### The thickness of a film with (11-20) faces required for a given mean nearest-neighbour distance of YCd2 (P6/mmm)

Calculations with PET-OMat-S in UPET are used to find the thickness of a film with (11-20) faces at which the mean nearest-neighbour distance of YCd2 (P6/mmm) comes to 3.0395 Å, allowing a deviation of 0.0050 Å. Calculations can be performed only at the following settings: 5, 7.4, 9.9 and 12.4 Å.

A first calculation at 5 Å yields 3.1398 Å.

The first run used a setting at one end of the available range, and its result was too high. Only settings on one side therefore remain, and the next run uses 9.9 Å, which gives 3.0240 Å.

The target lies between the results at 5 Å and 9.9 Å, so the next run is at 7.4 Å, between the two. It gives 3.0363 Å.

This result agrees with the target of 3.0395 Å within the tolerance, and the search ends after three runs.